# Thickness of a film with (10-10) faces as a control on the surface energy of NbC (NiAs type)

The study seeks the thickness of a film with (10-10) faces at which NbC (NiAs type) has a surface energy of 2.632 J/m², within 0.003 J/m². We run r2SCAN in the unnamed plane-wave code to find it. Runs are available at 5.4, 10.8, 16.2 and 21.6 Å and at no other setting.

At 16.2 Å, the first calculation yields 2.640 J/m².
Since the value exceeds the target and one run gives no direction, we add a run at 21.6 Å. It returns 2.641 J/m².
The wrong direction, then. A run on the other side, at 10.8 Å, returns 2.632 J/m².
That meets the target of 2.632 J/m² within the tolerance, and the search stops after three runs.

The next table gives each run from the description above in its original order.

| thickness (Å) | surface energy (J/m²) |
|---|---|
| 16.2 | 2.640 |
| 21.6 | 2.641 |
| 10.8 | 2.632 |